### Screening films with (11-20) faces for a specified ionisation energy

Target: an ionisation energy of 6.384 eV ± 0.050 eV. Candidates: 12 films with (11-20) faces. Method: LDA, CP2K 2026.2, one candidate per run. The structures used here come from an earlier relaxation carried out with PBE. Values of band gap from earlier calculations are given for all candidates in the table below.

```
candidate,crystal structure,film,band gap (eV)
ZnS(11-20),R3m,7.7 Å,2.41
Si3GeSn2(11-20),P3m1,"4.2 Å, H-capped",1.96
MgCdSe2(11-20),P3m1,4.3 Å,2.54
In2CS(11-20),R3m,7.7 Å,0.48
Al2Ga3Sb3As2(11-20),R3m,4.3 Å,1.28
MgZnCdO3(11-20),P3m1,6.3 Å,0.88
InAlSb2(11-20),P3m1,6.8 Å,0.52
AlGaInN3(11-20),P3m1,6.6 Å,1.05
Tl3ICl2(11-20),P-6m2,6.9 Å,2.28
ScInCdO4(11-20),R3m,3.5 Å,1.73
Al2AsP(11-20),P3m1,7.9 Å,1.81
Ga5As2P3(11-20),R3m,4.0 Å,1.70
```

Earlier results for films with (11-20) faces show that those with a larger band gap mostly have a higher ionisation energy. This guides the choice of candidates.

The first candidate is Si3GeSn2(11-20), and its ionisation energy comes out at 5.022 eV. Too low. Moving to a larger band gap, the search takes MgCdSe2(11-20), whose band gap is 2.54 eV, and obtains 6.352 eV. The result matches the target of 6.384 eV, so this crystal is the one looked for, found after two runs.